Al4Cu15 (P4/mmm): biaxial strain in the (001) plane for a specified mean nearest-neighbour distance

At which biaxial strain in the (001) plane does Al4Cu15 (P4/mmm) have a mean nearest-neighbour distance of 2.5157 Å, within 0.0020 Å? This is determined with PET-MAD-S 1.6 calculations in UPET 0.3.1. Runs are possible only at -3, -2, -1 and 0 %.

At −3 %, the result is 2.4803 Å. Stretching a crystal usually moves its atoms apart. As the value is too low, −2 % is the next setting to try. It gives 2.4979 Å. A straight line through the last two runs reaches the target near −1.0 %. The nearest available setting, −1 %, gives 2.5154 Å. This is close enough to 2.5157 Å. The search is complete.